For MgZn3Se2S2 (P3m1), we seek the thickness of a film with (11-20) faces at which the electron affinity comes to 3.32 eV within 0.02 eV, using r2SCAN calculations in the unnamed plane-wave code. All structures were first relaxed with PBE and then used for these calculations. Calculations are available only at 4, 6, 8 and 10 Å, so the answer must be chosen from these settings.

A first calculation at 8 Å yields 3.42 eV. The value is above the target. As a single point gives no direction, the next run is at 6 Å, which yields 3.33 eV. The target of 3.32 eV is thereby reached within the tolerance, after two runs in total.